Determination of the biaxial strain in the (001) plane that yields a prescribed density in RbHO (Cmcm)

The aim is a density of 3.03 g/cm³ for RbHO (Cmcm), with a tolerance of 0.01 g/cm³. The required biaxial strain in the (001) plane is located by a series of PBE calculations in VASP. The settings considered here are restricted to -2, -1, 0, +1 and +2 %.

At 0 %, a value of 3.07 g/cm³ is obtained. It is known that stretching a crystal usually lowers its density. With the current value too high, the calculation was therefore repeated at +2 %, which yielded 2.98 g/cm³. A linear estimate from the last two runs places the target near +0.9 %. The closest setting available is +1 %, and it yields 3.02 g/cm³. This lies within the tolerance, and the search was concluded after three runs.

A complete list of the runs, arranged chronologically, is given in the following table.

| strain (%) | density (g/cm³) |
|---|---|
| 0 | 3.07 |
| 2 | 2.98 |
| 1 | 3.02 |